SiO2 (I4/mmm): adjusting pressure to reach a set lattice parameter c

The lattice parameter c of SiO2 (I4/mmm) should come to 5.230 Å, within 0.002 Å. The pressure that achieves this is sought with SevenNet-0 in SevenNet. Runs are possible only at 0, 3, 6, 9 and 12 GPa.

At 0 GPa, the first result is 5.270 Å. Current value: too high. It is known that pressure usually shortens the lattice parameters. Accordingly, 3 GPa comes next and gives 5.251 Å. Drawing a straight line through the last two results puts the target at about 6.3 GPa. The run at 6 GPa, the nearest setting, gives 5.236 Å. Right direction, too short a step. Moving on to 9 GPa gives 5.226 Å. Between 6 GPa and 9 GPa, two neighbouring settings, the result passes 5.230 Å. Neither is close enough. 9 GPa is nearest, with 5.226 Å. By a straight line, the target would be reached at about 7.8 GPa.

For reference, the runs in the order they were carried out:

| pressure (GPa) | c (Å) |
|---|---|
| 0 | 5.270 |
| 3 | 5.251 |
| 6 | 5.236 |
| 9 | 5.226 |